Among 10 crystals that contain indium, I searched for one with a band gap on the k-point mesh of 3.75 eV, within 0.10 eV. The calculations used PBE+U in VASP, one candidate per run. Gaps under 0.1 eV are given as zero.

For all candidates, the mean atomic mass is known beforehand:

```
candidate   structure  mean atomic mass (u)
Na7GdIn4       C222_1                  64.8
Eu12InCo6        Im-3                 120.6
Sr2InFeO5        Ima2                  47.3
Gd3In5Ir6        Immm                 157.1
Gd4InCo         F-43m                 133.8
BaInFeF7         C2/c                  44.1
Sr2MnInO5        Ima2                  47.2
Zn4InFeO7    P6_3/mmc                  41.9
RbIn2FeF10       Pmma                  40.1
GdAlGa6In3       R-3c                  86.1
```

Among crystals that contain indium, a higher mean atomic mass mostly goes with a smaller band gap on the k-point mesh. That is what earlier results show. It guided my choice here.

The search began with BaInFeF7. That gives 2.46 eV. Too low, so I picked RbIn2FeF10, whose mean atomic mass is lower at 40.1 u. Its result is 3.70 eV. So this is the crystal that meets 3.75 eV.